**Search for a given ionisation energy among films with (100) faces**

Which of 12 films with (100) faces has an ionisation energy of 5.22 eV, within 0.20 eV? Candidates are calculated one after another with HSE06@PBE in GPAW. The crystal structures had been relaxed with PBE before these calculations.

From earlier calculations, the band gap of every candidate is already known:

```
candidate      crystal structure                   film  band gap (eV)
MgF2(100)                      –  9 Å, F at the surface           8.60
Al5As2P3(100)               Imm2                  4.0 Å           2.91
BaS2(100)                   Cmmm                  8.6 Å           1.93
LiP5(100)                 Pna2_1                 10.5 Å           1.31
Pb5SeS4(100)                C2/m                 12.3 Å           1.55
Ga5SbP4(100)                Imm2                  4.0 Å           2.37
HfGeO4(100)                I-4m2                  3.9 Å           4.75
Ag2IBr(100)               P4/nmm                  4.3 Å           3.08
Ga2InN3(100)              Cmc2_1                  5.0 Å           2.10
NaLiC2(100)                 Imm2                  6.1 Å           4.45
ZnCd2Te3(100)              I-4m2                  9.1 Å           2.09
NbGaO4(100)                 Cmmm                  6.5 Å           3.74
```

Among films with (100) faces, a larger band gap has mostly gone with a higher ionisation energy in earlier results, and the search uses this to choose.

Ga2InN3(100) comes first. Its ionisation energy is 6.73 eV.

Too high a value calls for a smaller band gap. The candidate LiP5(100), with 1.31 eV, is calculated next and gives 4.88 eV.

On a straight line through the previous two results, the target falls at a band gap of about 1.46 eV. Next is Pb5SeS4(100) (1.55 eV), giving 5.22 eV.

That value meets the target of 5.22 eV, so this crystal is the one looked for.